Which of 11 palladium-doped crystals has a change in volume per atom of 1.3 %, within 0.1 %? We calculate the change in volume per atom for one candidate at a time, with PBE in Quantum ESPRESSO. Earlier calculations supply one number per candidate: its distance to the site's neighbours. The table gives these numbers.

| candidate | crystal structure | defect | mean distance to neighbours (Å) |
|---|---|---|---|
| Ti3Ir | Pm-3n | Pd-doped, cell of 32 atoms | 2.84 |
| Ir | fcc | Pd-doped, cell of 27 atoms | 2.76 |
| AlNiCuRu | F-43m | Pd-doped, cell of 32 atoms | 2.64 |
| InAu | P4/mmm | Pd-doped, cell of 32 atoms | 2.98 |
| CoSi2 | fluorite | Pd-doped, cell of 24 atoms | 2.47 |
| NiSi2 | fluorite | Pd-doped, cell of 24 atoms | 2.46 |
| Li2HfWO6 | R3 | Pd-doped, cell of 40 atoms | 2.24 |
| MgAu | CsCl type | Pd-doped, cell of 32 atoms | 2.83 |
| PtRu2 | Immm | Pd-doped, cell of 27 atoms | 2.76 |
| Pt | hcp | Pd-doped, cell of 36 atoms | 2.81 |
| FeRu2Si | Heusler | Pd-doped, cell of 32 atoms | 2.61 |

The choice follows a trend seen in earlier results for palladium-doped crystals. In these crystals, the change in volume per atom mostly falls as the distance to the site's neighbours rises. A larger distance to the site's neighbours usually means a smaller change in volume per atom.

1. We start with Pd-doped Pt. The result is -0.1 %.
2. That is too low. So the next crystal should have a smaller distance to the site's neighbours. We pick Pd-doped AlNiCuRu, with 2.64 Å. It gives 1.3 %.

That matches the target of 1.3 %. The search ends here, after two runs.